**Finding a crystal with a given degree of spin polarisation near the Fermi level among crystals of space group P3m1**

The task: find one of 13 crystals of space group P3m1 whose degree of spin polarisation near the Fermi level is 50 %, within 3 %. We calculate candidates one by one with LDA in VASP. We already know the mean nearest-neighbour distance of every candidate from earlier calculations. Here they are.

| candidate | mean nearest-neighbour distance (Å) |
|---|---|
| CoCuAgIr | 2.5663 |
| CoNiCuIr | 2.4431 |
| HfTaCrN3 | 2.1206 |
| HfTiVO6 | 2.0205 |
| MnSiSb2 | 2.5576 |
| EuSiCO | 1.9716 |
| CoNiCu | 2.4069 |
| CdNiO2 | 1.9533 |
| AlCoCuIr | 2.4637 |
| LaMn2BiSb | 2.6961 |
| MgVN2 | 1.9753 |
| CoCuRhIr | 2.5308 |
| ReMoSeS3 | 2.4019 |

The choice follows a trend from earlier results for crystals of space group P3m1: a larger mean nearest-neighbour distance mostly comes with a lower degree of spin polarisation near the Fermi level.

The first candidate is CoNiCu. Its degree of spin polarisation near the Fermi level comes out as 63 %. Above the target. Next comes CoCuRhIr, with a larger mean nearest-neighbour distance of 2.5308 Å. It gives 16 %. The linear estimate gives a mean nearest-neighbour distance of about 2.4412 Å. Of the crystals left, CoNiCuIr lies nearest, at 2.4431 Å. We get 27 %. The search ends here without a match. The results so far and the search rule place the wanted mean nearest-neighbour distance between 2.4069 Å and 2.4431 Å. No untried candidate falls in that range. The closest result is that of CoNiCu, with 63 %.